This search looks for the share of Cd replaced by Zn that brings the lattice parameter c of Cd8TeSe3S4 (Pm) to 13.543 Å. A deviation of up to 0.050 Å is accepted. All runs use PET-OMAD-S in UPET. The set of possible settings was limited to 0, 12.5, 50, 87.5 and 100 %.

At 100 %, the calculation yields 13.037 Å.
Since the first setting lies at one end of the range, a result that is too low leaves only one side open. The search moves to 50 %. This run gives 13.508 Å.
The tolerance is met, and the search stops after two runs.